## Dependence of the density of Al2AsP (P-4m2) on biaxial strain in the (001) plane

The question addressed is at which biaxial strain in the (001) plane the density of Al2AsP (P-4m2) comes to 3.036 g/cm³, within 0.007 g/cm³. It is answered with PBE calculations in VASP 6.6.1. Only the settings -2.4, -1.2, 0, +1.2 and +2.4 % are available for runs.

The search is started at 0 %, where 2.996 g/cm³ is obtained.

The value obtained so far is too low. Since stretching a crystal usually lowers its density, -1.2 % was run next, and 3.035 g/cm³ was obtained. This is within the tolerance, and the search ends after two runs.